The question is at which thickness of a film with (11-20) faces the mean nearest-neighbour distance of YCd2 (P6/mmm) reaches 3.025 Å, within 0.004 Å. Calculations with PBE in Quantum ESPRESSO answer it. Each run must use one of the settings 5, 7.4, 9.9 and 12.4 Å.

Starting at 7.4 Å gives a value of 3.044 Å.

The value is too high. One run gives no direction. The second run, at 5 Å, yields 3.137 Å.

The step led away from the target. The next run is at 12.4 Å. It gives 3.023 Å.

This is close enough to the target. No further runs are needed.